We search 11 crystals that contain aluminium for a maximum zone-centre phonon frequency without LO shift of 388.0 cm⁻¹. The tolerance is 7.0 cm⁻¹. Candidates are calculated one at a time with PET-OMAD-S in UPET 0.3.1.

We already know the mean atomic mass of every candidate. It is listed below:

```
candidate           mean atomic mass (u)
Al4GaAs2P3 (R3m)                   42.04
Al2GaAs2P (I-4m2)                  50.75
Al2InSb2As (Imm2)                  81.20
LiAlS2 (Pmmm)                      24.51
Al2NiRh (P4/mmm)                   53.89
Al2NiCu (P4/mmm)                   44.05
ZnAl (R-3m)                        46.18
Al2CuPd (P-3m1)                    55.98
Al2InSbAs2 (I-4m2)                 73.40
AlAgS2 (I-42d)                     49.74
TiAlWMo (F-43m)                    88.66
```

We know something from earlier results. In crystals that contain aluminium, the maximum zone-centre phonon frequency without LO shift is mostly lower when the mean atomic mass is higher. The search uses this.

1. The search begins with AlAgS2, which gives 432.5 cm⁻¹.
2. Too high. The next choice is Al2CuPd, whose mean atomic mass is higher, at 55.98 u. Its result is 273.1 cm⁻¹.
3. Linear estimate from the last two results: mean atomic mass about 51.48 u. Closest remaining candidate Al2GaAs2P (50.75 u) gives 409.5 cm⁻¹.
4. Drawing a straight line through the last two results gives about 51.57 u for the mean atomic mass. Of those left, Al2NiRh (53.89 u) is nearest: 387.9 cm⁻¹.

That crystal meets the target of 388.0 cm⁻¹. The search ends after four runs.